Finding the share of Sn replaced by Si that gives SnO2 (Pbcn) a target density

Calculations with MACE-MPA-0 in MACE are used to find out at which share of Sn replaced by Si the density of SnO2 (Pbcn) equals 5.669 g/cm³, to within 0.100 g/cm³. Calculations are possible at 0, 25, 50, 75 and 100 %. Settings in between these values are not covered.

Starting at 0 %, the calculation returns 6.790 g/cm³. Because the first run was made at an extreme setting and came out too high, every remaining choice lies on one side of it. The workflow therefore moves to 25 %, and this run returns 6.378 g/cm³. The last two results define a straight line that reaches the target at about 68 %. Since the closest setting available is 75 %, the next run uses it and gives 5.128 g/cm³. A straight line through the last two runs reaches the target at about 53 %. The nearest available setting is 50 %, which gives 5.736 g/cm³. With this result inside the tolerance, the workflow stops, having used four runs in total.

Here is the complete set of runs from this workflow, arranged by the order of execution.

<table>
<tr><th>share replaced (%)</th><th>density (g/cm³)</th></tr>
<tr><td>0</td><td>6.790</td></tr>
<tr><td>25</td><td>6.378</td></tr>
<tr><td>75</td><td>5.128</td></tr>
<tr><td>50</td><td>5.736</td></tr>
</table>